Searching crystals of space group P2_1/c for a crystal with the volume per atom I need

Out of 12 crystals of space group P2_1/c, which one has a volume per atom of 13.34 Å³ within 1.00 Å³? Candidates are calculated one at a time with r2SCAN+D3(BJ) in VASP 6.6.1 to answer this. The table below gives the mean atomic mass of each candidate, which is already available.

```
candidate  mean atomic mass (u)
TeH3C4                     22.3
InI3                      123.9
GeBr4                      78.4
SiBr4                      69.5
MnC2O6                     19.4
SbTeI                     125.4
SnBr4                      87.7
ZrSe2                      83.1
H3CF                        6.8
CuTe2I                    111.4
P2Se3                      59.8
AuCl3                      75.8
```

The choice of candidates is guided by earlier results for crystals of space group P2_1/c, in which a higher mean atomic mass has mostly gone together with a larger volume per atom. Starting with SbTeI, the calculation gives 37.85 Å³. As the result lies above the target, the search continues with MnC2O6, where the mean atomic mass is lower at 19.4 u, and obtains 13.33 Å³. Since this meets the target value 13.34 Å³, the search is finished.